So here's the problem: for BiCl3 (ReO3 type), what biaxial strain in the (001) plane gives a density of 3.321 g/cm³, to within 0.010 g/cm³? We'll work it out with PBEsol calculations in Quantum ESPRESSO 7.5. Runs exist for -2, -1, 0, +1 and +2 %. Those are the only settings we can pick from.

So first we try 0 %. That gives 3.379 g/cm³. The value so far is too high. We know that stretching a crystal usually lowers its density, so the next setting should lie on the side that corrects this. That points to +1 %, which gives 3.317 g/cm³. That is within the tolerance, so the search ends here, after two runs.